### Crystals that contain indium: finding a crystal by its minimum direct gap

Among 11 crystals that contain indium, find one with a minimum direct gap of 0.76 eV to within 0.10 eV. Each candidate needs its own PBEsol calculation in VASP. Below is the volume per atom for each candidate. These values come from earlier calculations.

```
candidate,structure,volume per atom (Å³)
YIn3C3,P6_3/mmc,16.0
ScGa2In3N6,C2,11.4
ScInPN,R3m,19.2
AlGa2InAs4,I-42m,24.0
Al4In4Sb5As3,Pmm2,29.3
GaIn2P3,Cm,23.5
Al6InN7,R-3m,8.9
LiInW2O8,P2,11.6
In2BrCl,R-3m,32.4
Sr2InPO6,Fm-3m,11.4
Y2AlInN4,R3m,12.4
```

For crystals that contain indium, earlier results link volume per atom and minimum direct gap. Where the volume per atom is larger, the minimum direct gap is mostly smaller. That steers the search. First up is AlGa2InAs4, with a result of 0.47 eV. The value falls short. We choose GaIn2P3 next, since its volume per atom, 23.5 Å³, is smaller. It gives 0.74 eV. So this crystal is the one sought. We stop here.